At what biaxial strain in the (001) plane does the density of ZrTiPb2O6 (P4mm) come to 8.236 g/cm³, within 0.004 g/cm³? I answered this with LDA calculations in VASP. Only a fixed set of settings was available for the calculations, namely -0.5, 0, +0.5 and +1 %, so the answer has to be one of these.

A first run was made at +1 %, and the result is 8.205 g/cm³.

It is known that stretching a crystal usually lowers its density. As the result up to this point was too low, this pointed towards +0.5 %, which gave 8.238 g/cm³.

This is close enough to 8.236 g/cm³ to meet the tolerance, and so the search ended.